Which of the 8 crystals of space group P2/m has a mean nearest-neighbour distance of 2.596 Å, to within 0.020 Å? The mean nearest-neighbour distance is calculated for one candidate at a time with PBEsol in VASP.

Each candidate's mean atomic mass has already been determined and is shown in the following table.

| candidate | mean atomic mass (u) |
|---|---|
| PtSnS4 | 74 |
| Co4PdPt2Rh | 104 |
| Zn4GaCuO6 | 41 |
| HfTi2VS8 | 48 |
| HfTi2VSe8 | 80 |
| NbVSe5 | 77 |
| HfTi2VO8 | 38 |
| Sc4S3O3 | 32 |

The search draws on a trend seen in earlier results for crystals of space group P2/m, where a higher mean atomic mass mostly comes with a larger mean nearest-neighbour distance.

1. First, NbVSe5 is calculated, giving 2.380 Å.
2. As the value falls short of the target, a crystal with a higher mean atomic mass is chosen next. This is Co4PdPt2Rh, at 104 u, and the result is 2.593 Å.

This is the crystal the search was looking for, so it ends here.